## Searching among crystals of space group Cm for a crystal with a chosen band gap

Calculations at the PBEsol level in ABINIT 10.8.3 are used here to find, one by one, which of 11 crystals of space group Cm has a band gap of 0.70 eV, within 0.06 eV. The crystal structures used here had been relaxed beforehand with PBE. For all candidates the mean atomic mass is known in advance, as the table shows.

| candidate | mean atomic mass (u) |
|---|---|
| ZnIn4GeN6 | 57 |
| TaNbP4 | 66 |
| In4Sb3As | 112 |
| SiGe | 50 |
| GaInN2 | 53 |
| Mg2Cd6Se5S3 | 76 |
| Ga2In2Sb3As | 101 |
| Ga3AlN4 | 37 |
| Si4GeC5 | 25 |
| ScInN2 | 47 |
| MgZnCd6Se5S3 | 78 |

For crystals of space group Cm, earlier results indicate that band gap mostly falls where mean atomic mass is higher. The search uses this to pick candidates. The first candidate is Ga3AlN4, with a band gap of 2.15 eV. Too high. Next is Ga2In2Sb3As, whose mean atomic mass of 101 u is higher, with a result of 0.00 eV. Joining the last two results by a straight line gives a mean atomic mass of about 80 u. MgZnCd6Se5S3, with 78 u, is nearest among those left and yields 0.71 eV. This crystal is the one that was looked for, and the search ends here.